Which of the crystals that contain cadmium reaches a chosen formation energy

The task is to find, among 15 crystals that contain cadmium, a crystal with a formation energy of −1.4535 eV/atom within 0.0800 eV/atom. We use r2SCAN in VASP 6.6.1 and treat the candidates one by one. The following table gives, for every candidate, the mean nearest-neighbour distance known from earlier calculations.

| candidate | mean nearest-neighbour distance (Å) |
|---|---|
| Zn5CdSe4S2 (R3) | 2.405 |
| Zr5CdPb3 (P6_3/mcm) | 2.966 |
| Mg2Zn5CdO8 (P1) | 1.980 |
| Cd4Se3S (P-43m) | 2.599 |
| Cd7Pt3 (Im-3m) | 2.777 |
| MgCd2NiO4 (P3m1) | 2.030 |
| In2CdSnAs4 (I-42m) | 2.634 |
| CdSiO3 (R-3c) | 1.901 |
| Cd3SnTe2Se2 (Pmmm) | 2.962 |
| MgCd2SnO4 (P3m1) | 2.129 |
| La2CdNiO6 (R3) | 2.023 |
| CdSiSbN (P3m1) | 2.075 |
| Cd6Se5S (Cm) | 2.620 |
| Zn2Cd2TeSe2S (P2) | 2.487 |
| Li2Cd5 (P4/mbm) | 2.945 |

Within crystals that contain cadmium, a crystal with a larger mean nearest-neighbour distance mostly also has a higher formation energy, according to earlier results. The choice of the next candidate rests on this. We take Cd3SnTe2Se2 first and obtain a formation energy of −0.4550 eV/atom. Since the result exceeds the target, the next candidate has a smaller mean nearest-neighbour distance. We take Zn2Cd2TeSe2S (2.487 Å) and find −0.7219 eV/atom. We are above the target and move to MgCd2SnO4, whose mean nearest-neighbour distance of 2.129 Å is smaller. This gives −1.4671 eV/atom. This crystal matches the target −1.4535 eV/atom and ends the search after three runs.